## Finding the pressure that gives Na2S (antifluorite) a target density

To find the pressure that brings the density of Na2S (antifluorite) to 1.82 g/cm³ (within 0.03 g/cm³), I ran a series of PBEsol calculations with the unnamed code. The choice is limited to -2, -1, 0, 0.3, 0.7, 1.5, 3, 5 and 10 GPa, so any answer has to be one of those.

Starting at 1.5 GPa, the run gives 1.98 g/cm³.

The value so far is too high. Since pressure raises the density, the next setting to try is 0.7 GPa, and that gives 1.93 g/cm³.

Fitting a straight line to the last two runs suggests -1.06 GPa. The closest setting on offer is -1 GPa, and the result is 1.82 g/cm³.

That meets the target within the tolerance, and the search ends here.